# A crystal with the wanted shear modulus among crystals that contain gallium

The question is which of 15 crystals that contain gallium has a shear modulus of 12 GPa, within 3 GPa. I calculate the shear modulus with PET-MAD-S 1.6 in UPET 0.3.1, one candidate at a time. Earlier calculations give the mean nearest-neighbour distance for each candidate, listed below.

| candidate | structure | mean nearest-neighbour distance (Å) |
|---|---|---|
| Ga2InB3P3N3 | P31m | 1.794 |
| Ga2In2AsN3 | Pmm2 | 2.114 |
| Ga5AsN4 | Cm | 1.999 |
| Ca2Ga3Pb3 | P-4m2 | 3.235 |
| LaGa3Ag | I-4m2 | 2.694 |
| AlGaIn2Sn8P4 | P-6m2 | 2.825 |
| YAlGa2N4 | Cm | 1.953 |
| MgGa2GeN4 | Pmm2 | 1.883 |
| Al11Ga | Amm2 | 2.819 |
| Al3Ga3BiSb3As2 | Cm | 2.554 |
| GaInS2 | P4/mmm | 2.721 |
| AlGa4Bi5 | I-4 | 2.753 |
| AlGa2InSbAs3 | Pm | 2.498 |
| Y6GaInC2 | Fm-3m | 2.642 |
| GaPt6SiGe | P-6 | 2.480 |

I let earlier results for crystals that contain gallium guide the choice. In those, the shear modulus is mostly lower where the mean nearest-neighbour distance is larger. My first calculation is for GaPt6SiGe and gives 32 GPa. Since the result lies above the target, I pick Al11Ga, whose mean nearest-neighbour distance is larger at 2.819 Å. It gives 27 GPa. Too high, so I move to a larger mean nearest-neighbour distance. Ca2Ga3Pb3 has 3.235 Å and comes out at 10 GPa. This meets the target 12 GPa within the tolerance, and the search ends with this crystal.